Our goal is a crystal with a longitudinal speed of sound of 6.4 km/s, within 0.1 km/s, among 13 crystals that contain nitrogen. With PET-MAD-S 1.6 in UPET 0.3.1, we calculate one candidate at a time until we find one.

Below you find the mean atomic mass of each candidate, taken as known before the search starts.

| candidate | mean atomic mass (u) |
|---|---|
| Zr2HfNbN4 (P-6m2) | 63.73 |
| Zr2HfN3 (P2_1/m) | 67.16 |
| NbMo3N4 (P2/m) | 54.60 |
| Hf3Mo3C2N4 (P3m1) | 75.28 |
| Sc4AlN5 (R-3m) | 27.68 |
| Ga3In2As4N (R3m) | 75.25 |
| TiTaN2 (P-6m2) | 64.21 |
| Ti3Nb2V2N7 (R3m) | 37.81 |
| Ta2NbN3 (P-62c) | 82.80 |
| YIn2N3 (P-3m1) | 60.09 |
| Ta2Nb5VN8 (P3m1) | 61.84 |
| CaGe6N8 (Imm2) | 39.19 |
| Ti2NbN3 (I4/mmm) | 38.44 |

Since earlier results for crystals that contain nitrogen show that those with a higher mean atomic mass mostly have a lower longitudinal speed of sound, we let the mean atomic mass guide our choice.

We start with Hf3Mo3C2N4, whose longitudinal speed of sound comes out as 6.6 km/s. The result lies above the target. Following the rule of thumb, we pick a crystal whose mean atomic mass is higher, namely Ta2NbN3 (82.80 u), and obtain 6.4 km/s. With this result the search is over, because this crystal is the one being sought.